## Adjusting the share of Si replaced by Ge to reach a target volume per atom in W2MoSi6 (C222)

At which share of Si replaced by Ge does the volume per atom of W2MoSi6 (C222) come to 15.372 Å³, within 0.090 Å³? This is found out here by a series of calculations with PBE, carried out in GPAW. The choice of settings is limited, since a run can be set up only at 0, 16.7, 50, 83.3 and 100 %.

The first run is made at 0 %, and a value of 13.624 Å³ is obtained. The first run was made at an end of the range, and the value obtained was too low. Only the settings on one side therefore remain, so 50 % is tried next. It gives 14.499 Å³. By a linear estimate through the last two points, about 100 % would be needed. The run is therefore made at 100 %, the nearest available setting, and gives 15.417 Å³. The required accuracy has been reached, and the search is finished with three runs.